## Ge3Sn5O8 (Cm) with the pressure varied to match a required lattice parameter c

The exercise asked at which pressure the lattice parameter c of Ge3Sn5O8 (Cm) reached 23.263 Å, within 0.030 Å. Calculations with rev-vdW-DF2 in VASP 6.6.1 were used to answer it. Calculations were limited to the settings 0, 0.5, 1 and 1.5 GPa.

At 0 GPa, the first calculation gave 23.509 Å. At this stage the value was too high. It is known that pressure usually shortens the lattice parameters. The search therefore continued with 0.5 GPa, and the result was 23.249 Å. The search was finished after two runs: at 0.5 GPa, the value came to 23.249 Å.